## Which biaxial strain in the (001) plane gives the wanted density for SnO (P4/nmm)

For SnO (P4/nmm), I need the biaxial strain in the (001) plane that brings the density to 6.276 g/cm³, within 0.010 g/cm³. The runs use PBE+D3(BJ) in VASP 6.6.1. I have no settings other than -1.6, -0.8, 0, +0.8 and +1.6 % to work with.

First run, at 0 %: 6.400 g/cm³.

So far the result is too high. I know that stretching a crystal usually lowers its density. That points to +0.8 %, and there I got 6.333 g/cm³.

From a straight line through the last two runs: about +1.48 %. Next run at +1.6 %, the closest I can use. Result: 6.271 g/cm³.

This is close enough to 6.276 g/cm³. The search ends after three runs.